**Control of the minimum direct gap of Lu2S3 (Pnma) through the strain along [001] under uniaxial stress**

The aim was a minimum direct gap of 1.471 eV for Lu2S3 (Pnma), within 0.005 eV, by varying the strain along [001] under uniaxial stress. Calculations used HSEsol in VASP 6.6.1. Before these calculations, the structures were relaxed with r2SCAN. Only -2, -1, 0, +1 and +2 % are available as settings for the runs.

A first calculation at 0 % yields 1.423 eV. This is too low. To find the direction, we made a second run at +1 %, which gives 1.446 eV. From a straight line through the last two results, the target lies at about +2.1 %. At +2 %, the closest setting, the value is 1.469 eV. This is within the tolerance, and the search ends.